**Screening crystals of three elements by band gap**

This part records a search among 11 crystals of three elements for a band gap of 3.40 eV, within 0.10 eV. Each candidate was calculated on its own with PBE in CP2K. The table below lists the formation energy of each candidate, taken from earlier calculations.

| candidate | formation energy (eV/atom) |
|---|---|
| ZrTiO4 (I4_1/a) | -3.22 |
| VWC2 (Pmm2) | -0.17 |
| TaNbC2 (P4/mmm) | -0.67 |
| NaWO3 (cubic perovskite) | -2.18 |
| In2MoO6 (P4_2/mnm) | -1.60 |
| Pb3SeS2 (P3m1) | -0.39 |
| SiSn3O8 (P2) | -1.63 |
| SrZrO3 (Amm2) | -3.25 |
| Re3S3N2 (P-62m) | 0.72 |
| Rb5ICl4 (P4/mmm) | -1.83 |
| TaNbN2 (Pmmn) | -1.04 |

I chose candidates using a trend from earlier results for crystals of three elements. Within this group, a higher formation energy is mostly accompanied by a smaller band gap.

The search began with TaNbC2, which gave a band gap of 0.00 eV. That is too low, so I moved to a crystal with a lower formation energy: SrZrO3, at -3.25 eV/atom. It gave 3.42 eV. With this result within the tolerance, the search is over after two runs, and this is the crystal I was after.